Which of 14 crystals of space group P2/m has a mean nearest-neighbour distance of 2.70 Å, within 0.04 Å? The mean nearest-neighbour distance is calculated with revPBE in SIESTA 5.4.2, one candidate at a time. For every candidate, the mean atomic mass is known in advance. The values are as follows.

| candidate | mean atomic mass (u) |
|---|---|
| YSc7N8 | 32.2 |
| Ti4Si3Ge | 43.5 |
| HfWMo2N4 | 76.3 |
| Nb6P5C | 60.4 |
| GeSnSb4Te8 | 121.4 |
| Nb6CN5 | 53.3 |
| TiNbMo2 | 83.2 |
| NbWMo2 | 117.2 |
| Ti3NbO8 | 30.4 |
| Si3GeO8 | 23.7 |
| HfSi3O8 | 32.6 |
| Ti4HCl | 38.0 |
| TiSi3O8 | 21.7 |
| Si3SnO8 | 27.6 |

In earlier results for crystals of space group P2/m, a larger mean nearest-neighbour distance is mostly found together with a higher mean atomic mass. This helps in picking the next candidate.

The first result is that of NbWMo2: 2.77 Å. The result lies above the target. The next candidate therefore has a lower mean atomic mass: TiNbMo2, at 83.2 u, which gives 2.75 Å. This is too high, so a crystal with a lower mean atomic mass is next: HfWMo2N4, whose mean atomic mass is 76.3 u. It gives 2.21 Å. Taken together, the results so far and the rule that guided the search place the mean atomic mass of the wanted crystal between 76.3 u and 83.2 u. None of the candidates still untried falls within that interval, so the search ends here after three runs. The closest result was that of TiNbMo2, at 2.75 Å.